# Controlling the band gap of Ti3GeO8 (P312) through the strain along [0001] under uniaxial stress

The aim was to find the strain along [0001] under uniaxial stress at which the band gap of Ti3GeO8 (P312) reached 3.617 eV within 0.005 eV. This was determined from PBEsol calculations in VASP 6.6.1. The grid of settings comprised -4.5, -3, -1.5 and 0 % only.

The search began at 0 %, where the value was 3.524 eV. A value that was too low came from the first run, which used an extreme setting. The remaining settings all lay on one side, so -3 % was taken next, with a result of 3.599 eV. The value had moved towards the target without reaching it, so the search continued in the same direction at -4.5 %, giving 3.618 eV. This agreed with the target of 3.617 eV within the tolerance, and no more runs were needed after three runs. An interpolation of the results indicated that exactly 3.617 eV would be obtained at roughly -4.42 %.